# Looking through crystals of space group P-43m for the right isotopically pure lattice thermal conductivity at 300 K

Which of these 13 crystals of space group P-43m has an isotopically pure lattice thermal conductivity at 300 K of 21.47 W/(m K), within 1.00 W/(m K)? I calculated the isotopically pure lattice thermal conductivity at 300 K one candidate at a time with r2SCAN in VASP. The candidates, with their mean atomic mass, which is known already:

\begin{tabular}{lr}
\hline
candidate & mean atomic mass (u) \\
\hline
ZnHg3S4 & 99 \\
MgBe3Se4 & 46 \\
In4SbP3 & 84 \\
Mg3BeSe4 & 50 \\
Ga4SbAs3 & 78 \\
Zn4SeS3 & 55 \\
Ga4SbP3 & 62 \\
MgCd3Se4 & 85 \\
Be3CdSe4 & 57 \\
Ga4AsP3 & 56 \\
BeCd3Se4 & 83 \\
Ga4As3P & 67 \\
Ga4AsN3 & 49 \\
\hline
\end{tabular}

Guide for the choice: in earlier results for crystals of space group P-43m, those with a higher mean atomic mass mostly have a lower isotopically pure lattice thermal conductivity at 300 K. Mg3BeSe4 goes first and comes out at 23.07 W/(m K). That's too high, so next is a crystal with a higher mean atomic mass: Zn4SeS3, at 55 u. It gives 21.40 W/(m K). That matches the target of 21.47 W/(m K), and the search is done after two runs.